**Finding the pressure that gives Na3LiZn2S4 (Imm2) a chosen minimum direct gap**

Goal: a minimum direct gap of 1.672 eV for Na3LiZn2S4 (Imm2), within 0.020 eV, by choosing the pressure. Method: LDA, run in SIESTA 5.4.2. Only the settings 0, 5, 10 and 20 GPa are open to us.

First run: at 0 GPa, the result is 1.619 eV.

The search starts at the edge of the range of settings. That first value is already too low. So every remaining candidate lies on one side. Next comes 5 GPa. The result is 1.732 eV.

The target, 1.672 eV, falls between the results for 0 GPa and 5 GPa. These two settings are neighbours. Neither run comes within the tolerance. 0 GPa is closest, with 1.619 eV. Linear interpolation puts the target at about 2.3 GPa.